Which biaxial strain in the (010) plane brings WMoSi2Ge2 (C2/m) to the set density

For WMoSi2Ge2 (C2/m), the biaxial strain in the (010) plane is varied until the density is 9.65 g/cm³ within 0.02 g/cm³. Each run is a PBEsol calculation in GPAW 26.7.0. Calculations are available at -1.5, -0.75, 0, +0.75 and +1.5 % and at no other settings.

Starting at +1.5 %: 9.23 g/cm³. Current result too low, and stretching a crystal usually lowers its density, so the search moves to +0.75 %. Result: 9.33 g/cm³. By a straight line through the last two points, the target lies at about -1.65 %. The run at -1.5 %, the closest setting available, gives 9.64 g/cm³. Target reached within the tolerance after three runs, so no further runs are needed.